# Which of the crystals that contain cadmium has the wanted formation energy

We're looking among 14 crystals that contain cadmium for one with a formation energy of -1.2424 eV/atom, give or take 0.0500 eV/atom. Each candidate is calculated with MACE-MPA-0 in MACE, one after the other. The table below lists the mean nearest-neighbour distance for every candidate, taken from earlier calculations.

```
candidate             mean nearest-neighbour distance (Å)
ZnCd2HgS4 (Pm)                                     2.4681
LiCdH2 (P4/mmm)                                    2.1359
Cd4SiSnO8 (F-43m)                                  1.9628
Cr2CdSe4 (spinel)                                  2.5783
GdCdHg (P6_3/mmc)                                  3.0328
Zn2Cd3O5 (I4/mmm)                                  2.1499
KCdSb (P4/nmm)                                     3.2162
Mg2Cd2SeS3 (P3m1)                                  2.5305
MgCd3Se4 (P-43m)                                   2.6411
Cd3Se2S (I-4m2)                                    2.6422
CaCdAsI (Pmm2)                                     2.7701
Cd2Pt (antifluorite)                               2.7903
Cd2SnO4 (spinel)                                   2.0987
Zn3CdSeS3 (Amm2)                                   2.4173
```

We can lean on what is known for crystals that contain cadmium. There, those with a larger mean nearest-neighbour distance have mostly shown a higher formation energy, and this guides the choice.

So we try Zn3CdSeS3 first, and the formation energy is -0.7138 eV/atom. The value is above the target, so we move to Cd2SnO4, with its smaller mean nearest-neighbour distance of 2.0987 Å. It gives -1.3731 eV/atom. The linear estimate says a mean nearest-neighbour distance of about 2.1619 Å. The best match left is Zn2Cd3O5, with 2.1499 Å, and it comes out at -1.2230 eV/atom. Since the result is within the tolerance of the target value, this is the crystal we wanted.